Biaxial strain in the (010) plane required for a target volume per atom in AlGa2InSbAs3 (Pmm2)

Target: a volume per atom of 24.2 Å³ for AlGa2InSbAs3 (Pmm2), within 0.1 Å³. Parameter: biaxial strain in the (010) plane. Method: GFN1-xTB in tblite. Settings other than -4.5, -3, -1.5 and 0 % cannot be run.

At 0 %, the calculated value is 24.6 Å³. So far the value is too high. It is known that stretching a crystal usually gives it more volume. The next setting is therefore −1.5 %, which gives 24.2 Å³. The deviation from the target is within the tolerance, which ends the search.